For Ba2ZrHfO6 (P4/mmm), the strain along [110] under uniaxial stress is varied until the volume per atom equals 15.09 Å³ within 0.01 Å³. All runs use SevenNet-0 in SevenNet. Runs can be performed at the following settings only: -1.5, -1, -0.5 and 0 %.

The search begins at 0 %, which gives 15.12 Å³. The value so far is too high. Since stretching a crystal usually gives it more volume, -0.5 % was run next. It gave 15.08 Å³. The target is reached within the tolerance, and the search is stopped.